Sought is the pressure that brings the volume per atom of MgF2 (rutile) to 11.65 Å³, to within 0.06 Å³, as calculated with PBE in the unnamed code. Only the following settings are available: -2, -1, 0, 3, 7, 15, 30, 50 and 100 GPa.

Starting at 0 GPa, the result is 11.39 Å³. The value so far is too low. Since pressure lowers the volume per atom, the next setting is −1 GPa, which gives 11.52 Å³.

Drawing a straight line through the last two results puts the target at about −2.0 GPa, so −2 GPa is run next and gives 11.66 Å³. Here the result meets the target of 11.65 Å³ within the tolerance, and the search is finished.

Below is a summary of all runs, kept in the order in which they were performed.

\begin{tabular}{lr}
\hline
pressure (GPa) & volume per atom (Å³) \\
\hline
0 & 11.39 \\
-1 & 11.52 \\
-2 & 11.66 \\
\hline
\end{tabular}